## Which biaxial strain in the (110) plane brings GaAlAs2 (P-4m2) to the target density?

At which biaxial strain in the (110) plane does the density of GaAlAs2 (P-4m2) come to 4.437 g/cm³, within 0.010 g/cm³? We answer this with GFN1-xTB calculations in tblite. Calculations are only available at the following settings: -3, -1.5, 0, +1.5 and +3 %.

The starting point is 0 %, with a result of 4.489 g/cm³. With the value too high at this point, the physics helps: stretching a crystal usually lowers its density. Following that, the next setting is +3 %, which gave 4.380 g/cm³.

Following a straight line through the last two runs, the target falls at about +1.4 %. So the next run is at +1.5 %, the nearest available setting, giving 4.432 g/cm³. That is within the tolerance, so the search stops here.